I want the change in volume per atom of Sr2H2BrCl (P4mm) to come to −21.17 %, within 0.70 %, and I search for the pressure that achieves this with PBEsol calculations in Quantum ESPRESSO. For this exercise, runs are possible at 4, 8, 12 and 16 GPa only.

My first run, at 4 GPa, gives −8.06 %. Because the first setting was already the last one available in its direction, a value that is too high leaves me with one side to search. I pick 8 GPa and obtain −13.59 %. Drawing a straight line through the last two results, I expect the target near 13.5 GPa. I run the closest available setting, 12 GPa, and get −17.83 %. By a straight line through the two most recent points, the target lies at about 15.2 GPa. At 16 GPa, the closest setting I can use, I get −21.25 %. This is within the tolerance of the target, so I stop here after four runs.